**Finding the biaxial strain in the (001) plane that gives Fe2Ni2Pt (Cm) a desired density**

We ask at which biaxial strain in the (001) plane the density of Fe2Ni2Pt (Cm) reaches 11.143 g/cm³, within 0.010 g/cm³, and answer this with MACE-MPA-0 calculations in MACE 0.3.16. Runs are available at -1.5, 0, +1.5 and +3 % and at no other settings.

The first run, at 0 %, gives 11.254 g/cm³. The value so far is too high. Since stretching a crystal usually lowers its density, the next run moved to +3 %, which gave 11.089 g/cm³.

The linear estimate based on the last two runs is about +2.0 %. Running at +1.5 %, the nearest setting on offer, gives 11.146 g/cm³. This meets the target: at +1.5 %, the result is 11.146 g/cm³, after three runs in total.